Searching among crystals that contain yttrium for a given elastic constant C11

The problem is to find which of 12 crystals that contain yttrium has an elastic constant C11 of 428.82 GPa, within 10.00 GPa. The elastic constant C11 is calculated with PBEsol in VASP 6.6.1, for one candidate at a time. We begin from the values of formation energy found in earlier calculations, which are given for each candidate in the table.

```
candidate     structure  formation energy (eV/atom)
YAuPb      half-Heusler                     −0.7375
YSc3B8           P6/mmm                     −0.7997
LiYSe2             R-3m                     −1.7222
YRu2Si2          I4/mmm                     −0.9322
YAl           CsCl type                     −0.4367
YAgSb2           P4/nmm                     −0.6770
Y3MgN             Pm-3m                     −0.8017
Y2Sc4InN7          I4mm                     −1.6545
YCuAs2           P4/nmm                     −0.8744
YScN2            P4/mmm                     −1.9036
YTaSi2O8            I-4                     −3.0391
Y3InO             Pm-3m                     −1.5497
```

Earlier results for crystals that contain yttrium show that those with a higher formation energy mostly have a lower elastic constant C11. This guides the choice of the next candidate.

The search starts at Y2Sc4InN7, whose calculated elastic constant C11 is 370.90 GPa.

Too low a value calls for a lower formation energy. The next candidate is LiYSe2, at −1.7222 eV/atom, and it yields 99.92 GPa.

The rule of thumb fails for LiYSe2, whose result lies further from the target. Other factors besides the formation energy must play a part. We continue the search. As the result is too low, we proceed to YTaSi2O8, whose formation energy of −3.0391 eV/atom is lower. The calculation gives 422.91 GPa.

The value is within the tolerance of the target, and this crystal is the one sought.